# Looking through crystals that contain antimony for the right density

Which of these 14 crystals that contain antimony has a density of 7.219 g/cm³, within 0.080 g/cm³? We calculate the density one candidate at a time with MS2 in GPAW.

Each candidate's mean atomic mass is known in advance, and the list is below.

| candidate | mean atomic mass (u) |
|---|---|
| In3SbAs2 (I-4m2) | 102.68 |
| AlGaInSb2As (Cm) | 88.33 |
| B4Sb2AsP (I-42m) | 49.08 |
| Al2GaSbP2 (P3m1) | 51.23 |
| SnSb (rock salt) | 120.23 |
| InAlSb2 (P3m1) | 96.33 |
| AlSb (wurtzite) | 74.37 |
| Mg2Ge2SbAs2P (C2) | 62.06 |
| NaBeSb (P6_3/mmc) | 51.25 |
| GaInSb2 (P3m1) | 107.02 |
| GaInSb2 (R3m) | 107.02 |
| GaInSb2 (P-4m2) | 107.02 |
| Ga2SbAs (P-4m2) | 84.03 |
| GaAlSb2 (P3m1) | 85.06 |

We lean on earlier results for crystals that contain antimony, in which a higher mean atomic mass mostly goes together with a higher density.

Starting with InAlSb2, we get a density of 5.050 g/cm³.

That is too low, so we moved to a crystal with a higher mean atomic mass: GaInSb2 (P3m1), at 107.02 u. It gives 5.654 g/cm³.

To bring the value up to the target, we chose a crystal with a higher mean atomic mass, namely SnSb at 120.23 u. The result is 7.173 g/cm³.

That matches the target of 7.219 g/cm³, so this crystal is our answer and the search is done.